The task is to find, among 16 point defects in crystals that contain beryllium, one with a maximum gap near the Fermi level of 6.47 eV ± 0.20 eV. The candidates are calculated one after another with r2SCAN in VASP 6.6.1.

Values of change in volume per atom, known from earlier calculations, are as follows for each candidate.

```
candidate	crystal structure	defect	change in volume (%)
Be2SiGeP4	I-4	Sb-doped, cell of 32 atoms	2.58
Zn2BeCd3S6	P3m1	Ag-doped, cell of 36 atoms	-0.93
BeS	zinc blende	12.5% Br	3.61
Mg2BeCd2Te5	R3m	As-doped, cell of 30 atoms	-1.86
BeSnAs2	I-42d	Si-doped, cell of 32 atoms	-1.90
ZnBeSi2As4	I-4	Ga-doped, cell of 32 atoms	0.02
BeF2	P3_121	O-doped, cell of 27 atoms	0.61
KBe2BO3F2	R32	Ra-doped, cell of 36 atoms	6.46
BeAg2SnS4	I-4	Ge-doped, cell of 32 atoms	-1.76
BeTe	zinc blende	Sn-doped, cell of 54 atoms	0.08
Be4Te3Se	P-43m	Bi-doped, cell of 32 atoms	0.32
BeO	P4_2/mnm	Zn-doped, cell of 32 atoms	4.15
BeSe	zinc blende	12.5% I	4.78
BeSiAs2	I-42d	Se-doped, cell of 32 atoms	-0.01
Zn3BeS4	P3m1	P-doped, cell of 32 atoms	0.09
BeCdHgSe3	P3m1	Ga-doped, cell of 24 atoms	-0.64
```

Earlier results for point defects in crystals that contain beryllium show that those with a larger change in volume per atom mostly have a larger maximum gap near the Fermi level. This guides the choice of candidates. The calculation for Ga-doped ZnBeSi2As4, the first candidate, gives a maximum gap near the Fermi level of 1.39 eV. A candidate with a larger change in volume per atom should bring the value up. The next one is Ra-doped KBe2BO3F2, whose change in volume per atom is 6.46 %, and it gives 6.37 eV. Its result lies within the tolerance, so this is the crystal that was looked for.